The share of Zr replaced by Ti at which Zr2N2O (I4/mmm) reaches a target lattice parameter c

Runs with r2SCAN in the unnamed code are used to find the share of Zr replaced by Ti at which Zr2N2O (I4/mmm) has a lattice parameter c of 11.0742 Å, to within 0.0600 Å. Calculations are available only at the following settings: 0, 25, 50, 75 and 100 %.

At 100 %, the first run yields 9.9375 Å. With the first value too low at an end of the available range, all remaining settings lie on one side of it. Next comes 75 %, at which the result is 10.2514 Å. Drawing a straight line through the last two results gives about 9 % for the target. The run is made at 0 %, the nearest available setting, and yields 11.0528 Å. This value is acceptable, being within the tolerance, and the search concludes with three runs in all.